We calculate the band gap of 11 crystals of four elements one by one with RS-DDH in the unnamed code until one lands within 0.200 eV of 1.904 eV. The structures are relaxed with r2SCAN first and then used as they are.

Below, the table shows the mean atomic mass already available for all candidates.

```
candidate   structure  mean atomic mass (u)
TaNbGa2O8          Cm                  45.1
Y2InCu3O6        C2/m                  48.3
TaNbIn2O8          P2                  52.6
Sc2TiSnO7          Cm                  33.5
GaAuSnS4          I-4                  73.4
Mg2GeSnO6        C2/m                  33.6
HfZn2SiO6          R3                  43.3
NaGaSnS4          I-4                  48.5
Ba2CuO2F         R-3m                  64.9
AlGa3As2P2        R3m                  56.0
Sc2GeSnO7          Cm                  35.7
```

Among crystals of four elements, those with a higher mean atomic mass mostly have a smaller band gap, according to earlier results. We use this to choose the next candidate.

The first candidate is Ba2CuO2F, with a band gap of 4.861 eV.

To bring the value down, we pick a crystal with a higher mean atomic mass, GaAuSnS4 at 73.4 u. It gives 1.844 eV.

That result matches the target within the tolerance, and this crystal is the one the search looks for.